**Tuning the Fermi velocity of BaSi2 (CdI2 type) by biaxial strain in the (10-10) plane**

The question is which biaxial strain in the (10-10) plane gives BaSi2 (CdI2 type) a Fermi velocity of 5.768 ×10⁵ m/s, within 0.009 ×10⁵ m/s. Runs at several settings with r2SCAN in VASP 6.6.1 answer it. For reference, the available settings are -1.5, -0.75, 0, +0.75 and +1.5 %, and no others.

The first run, at +0.75 %, gives 5.616 ×10⁵ m/s. That lies too low. To see how the value responds, a second run follows at +1.5 %, giving 5.590 ×10⁵ m/s. Since the change went away from the target, the next setting is -0.75 %, in the other direction. It yields 5.710 ×10⁵ m/s. From the last two runs, a linear estimate gives roughly -1.84 %. The next run is at -1.5 %, the nearest available setting, with a result of 5.770 ×10⁵ m/s. This falls within the tolerance, so the search is complete.